**Thickness of a film with (111) faces needed for a given mean nearest-neighbour distance in Pt (fcc)**

The question here is at which thickness of a film with (111) faces the mean nearest-neighbour distance of Pt (fcc) reaches 2.73 Å, within 0.01 Å. It is answered with EAM calculations in LAMMPS 22 Jul 2025. Calculations for this entry are available only at 4.5, 9, 13.6 and 18.1 Å.

The opening run is made at 4.5 Å and comes out at 2.61 Å.

The opening run sat at the end of the available range and fell short of the target. Only one direction is left to try, so 13.6 Å follows, with a result of 2.71 Å.

Since the target has not yet been reached, the search continues in the same direction to 18.1 Å, where the result is 2.73 Å.

The result lies within the allowed deviation from the target, so the search ends after three runs.